# Finding the share of In replaced by Al at which GaInO3 (P6_3/mmc) reaches a given density

Calculations with PBE in VASP 6.6.1 are used to find the share of In replaced by Al that brings the density of GaInO3 (P6_3/mmc) to 5.84 g/cm³, within 0.08 g/cm³. Calculations are available only at the following settings: 0, 25, 50, 75 and 100 %.

Starting at 25 %, the value comes out as 6.06 g/cm³. The result lies above the target, and one run cannot show which way to move. The run at 0 % gives 6.43 g/cm³. Drawing a straight line through the last two results puts the target near 40 %. At 50 %, the nearest setting, the value is 5.66 g/cm³. Neither 25 % nor 50 % gives a result within the tolerance, although the target of 5.84 g/cm³ lies between their results and no setting exists between them. The closer of the two is 50 %, with 5.66 g/cm³. Linear interpolation puts the target near 39 %.